Finding the pressure at which ZnSe (zinc blende) reaches a set density

Target for ZnSe (zinc blende): a density of 5.465 g/cm³, within 0.006 g/cm³. I vary the pressure and calculate each setting with PBEsol in VASP 6.6.1. I can only run the calculations at 0, 0.5, 1 and 1.5 GPa.

Run 1, at 0 GPa, gives 5.350 g/cm³. The value so far is too low. Since pressure raises the density, I moved to 1 GPa, which gives 5.428 g/cm³. Taking the last two points as a straight line puts the target at roughly 1.47 GPa, so I go to 1.5 GPa, the nearest setting. It gives 5.466 g/cm³. Close enough to 5.465 g/cm³. I stop the search after three runs.